For GaP (zinc blende), I determine with GLLB-SC calculations in GPAW 26.7.0 the thickness of a film with (110) faces at which the band gap comes to 1.079 eV within 0.050 eV. Before these calculations, I relaxed the crystal structures with a different method, PBEsol. The settings available to me were 5.8, 9.6, 13.5 and 17.3 Å, and I have no results in between.

A first calculation at 9.6 Å results in 1.798 eV. This is too high, and a single run does not show which direction to take, so I run a second calculation at 17.3 Å. It gives 1.959 eV.

Since the last step went the wrong way, I run at 5.8 Å on the other side and find 1.050 eV. This is close enough to 1.079 eV to meet the tolerance, and I stopped there.